The aim here is to find the share of K replaced by Rb at which K2SnI6 (P2_1/c) has a band gap of 0.96 eV, within 0.01 eV, using r2SCAN calculations in VASP 6.6.1. Only the settings 0, 25, 50, 75 and 100 % are available for runs in this workflow.

The first run, at 0 %, gives 1.17 eV.
The first run used a setting at the end of the available range, and its result was too high. Only settings on one side therefore remain, and the next to try is 50 %, which gives 1.08 eV.
Still short of the target, although the direction was correct. A run further on, at 75 %, returns 1.01 eV.
A straight line through the last two runs reaches the target at about 93 %. The nearest available setting is 100 %, which gives 0.96 eV.
The result is close enough to 0.96 eV, and the search stops here after four runs.